For Si3Ge (Fmm2), we looked for the thickness of a hydrogen-capped film with (100) faces at which the ionisation energy was 4.777 eV, give or take 0.030 eV. We ran PBEsol in Quantum ESPRESSO 7.5 at one setting after another. We could only run calculations at 5.8, 7.8, 9.7 and 11.7 Å, so we limited the search to these settings.

At 11.7 Å, the first calculation gave 4.512 eV. We had started at one end of the range, and the result there was already too low. Because no setting lay further out on that side, the search could only continue in the other direction. The next run used 9.7 Å and returned 4.623 eV. The value moved toward the target but did not reach it. We went further to 7.8 Å, which gave 4.785 eV. That was close enough, and the search ended here.